## Locating the biaxial strain in its plane at which MoSeS (single layer) reaches a target minimum optical phonon frequency

The aim is to find the biaxial strain in its plane that brings the minimum optical phonon frequency of MoSeS (single layer) to 104.3 cm⁻¹, within 0.4 cm⁻¹. We answer this with GFN1-xTB in tblite 0.8.0. The available settings are limited to -2, -1, 0, +1 and +2 %.

A first run at 0 % gives a value of 102.0 cm⁻¹. Since one run alone does not reveal the direction and the value is too low, we try +1 % next and obtain 99.9 cm⁻¹. A linear estimate from the last two runs places the target near -1.1 %. We run the closest available setting, -1 %, and obtain 104.2 cm⁻¹. This satisfies the tolerance, and the search concludes.